Calculations at the PET-OMAD-S level in UPET 0.3.1 were used to locate the pressure at which CuI (zinc blende) attains an elastic constant C12 of 48.5 GPa, to within 0.5 GPa. Runs can be carried out only at 0, 0.5, 1 and 2 GPa, with no intermediate settings.

The search starts at 0 GPa with a result of 43.2 GPa. With the first run placed at one end of the range of settings and its result too low, all remaining candidates lie on a single side. Among them, 0.5 GPa comes next, and it gives 45.8 GPa. The linear estimate based on the last two runs is about 1.02 GPa, and the closest setting that can be used, 1 GPa, gives 48.4 GPa. This agrees with the target of 48.5 GPa within the tolerance, and the search therefore ends here.